# Selecting a crystal by minimum optical phonon frequency from crystals of four elements

To find which of 9 crystals of four elements has a minimum optical phonon frequency of 26 cm⁻¹ within 3 cm⁻¹, I calculated the candidates one by one using UPET 0.3.1 at the PET-OMAD-S level. I list below the mean nearest-neighbour distance of the candidates, as known from earlier calculations.

```
candidate     structure  mean nearest-neighbour distance (Å)
Zn3Be2Te3Se2        R3m                                2.404
CdHgTeS             R3m                                2.608
Si2GeSnC2            Cm                                2.034
ZrMoCN           P4/mmm                                2.204
In3Sb3As2P4          Cm                                2.589
TiTa2VSi4          Pmm2                                2.588
HfMo2CN2           P3m1                                2.158
Mg4TeSe2S          P3m1                                2.553
HfPdRuSi2         I-4m2                                2.460
```

Among crystals of four elements, a larger mean nearest-neighbour distance has mostly gone with a lower minimum optical phonon frequency in earlier results. This guided the choice of candidates.

1. I began with HfPdRuSi2, which gave 94 cm⁻¹.
2. As the result was above the target, the next candidate needed a larger mean nearest-neighbour distance. CdHgTeS, with 2.608 Å, gave 20 cm⁻¹.
3. A straight line through the last two results put the target at a mean nearest-neighbour distance of about 2.596 Å. Of the remaining candidates, In3Sb3As2P4 came nearest (2.589 Å) and gave 21 cm⁻¹.
4. This is too low, so I turned to a crystal with a smaller mean nearest-neighbour distance: Mg4TeSe2S, whose mean nearest-neighbour distance is 2.553 Å. It gave 26 cm⁻¹.

This crystal is the one that was sought, and the search ended after four runs.